## Finding the biaxial strain in the (0001) plane that gives GaIn6P7 (R3m) a target band gap

To find the biaxial strain in the (0001) plane that brings the band gap of GaIn6P7 (R3m) to 0.56 eV (within 0.01 eV), I ran a series of PBE+D4 calculations with CP2K. The crystal structures were relaxed beforehand with PBEsol, not with the method used for these values. For this one, runs can be done at -2.4, -1.6, -0.8 and 0 % and nowhere in between.

The run at 0 % is the starting point, and it yields 0.50 eV. Too low on the first try, and that try was already at one end of the range. So the remaining candidates all lie on one side, and the next run uses -1.6 %, giving 0.57 eV. That is within the tolerance, so the search stops here.